### Crystals of space group R-3 screened for a target Young's modulus

Calculations with PBE in the unnamed code are used to search 12 crystals of space group R-3. The target is a Young's modulus of 241 GPa, with a tolerance of 4 GPa. One candidate is calculated at a time.

For each candidate, the mean nearest-neighbour distance has already been calculated. We collect these values here.

<table>
<tr><th>candidate</th><th>mean nearest-neighbour distance (Å)</th></tr>
<tr><td>MgSnO3</td><td>2.06</td></tr>
<tr><td>Al3GaO6</td><td>1.88</td></tr>
<tr><td>Lu2O3</td><td>2.19</td></tr>
<tr><td>MgCuO3</td><td>1.96</td></tr>
<tr><td>MgSiO3</td><td>1.83</td></tr>
<tr><td>MgMnO3</td><td>1.93</td></tr>
<tr><td>Li2TaVO6</td><td>1.92</td></tr>
<tr><td>GaInO3</td><td>2.01</td></tr>
<tr><td>Li2NbVO6</td><td>1.92</td></tr>
<tr><td>La2FeBiO6</td><td>2.16</td></tr>
<tr><td>Li2NbBiO6</td><td>1.99</td></tr>
<tr><td>MgGeO3</td><td>1.92</td></tr>
</table>

Among crystals of space group R-3, a larger mean nearest-neighbour distance mostly goes with a lower Young's modulus. We use this to guide the search. We begin with GaInO3. The result is 182 GPa. The value is too low. A smaller mean nearest-neighbour distance is called for, so Al3GaO6 comes next (1.88 Å). The result is 277 GPa. On a linear estimate, the target corresponds to a mean nearest-neighbour distance of about 1.93 Å. The nearest remaining candidate is MgMnO3, with a mean nearest-neighbour distance of 1.93 Å. It yields 228 GPa. This is too low. The next candidate should have a smaller mean nearest-neighbour distance. We take Li2TaVO6, with a mean nearest-neighbour distance of 1.92 Å. It gives 240 GPa. The search is complete after four runs. This is the crystal sought.